In this exercise, the biaxial strain in the (001) plane is varied until the elastic constant C12 of GeO2 (rutile) lies within 5 GPa of 274 GPa. The elastic constant C12 is calculated with PBEsol in Quantum ESPRESSO. Keep in mind that calculations are possible at -3.6, -2.4, -1.2 and 0 % only.

At 0 %, the first run gives 172 GPa.

Since the starting setting was an extreme one and its result came out too low, the search can only move in one direction. Trying −2.4 % gives 241 GPa.

Taking a straight line through the last two points, the target falls at about −3.5 %. Running at the nearest setting, −3.6 %, gives 274 GPa.

Since this is within the tolerance, no further runs are needed. In total the search took three runs.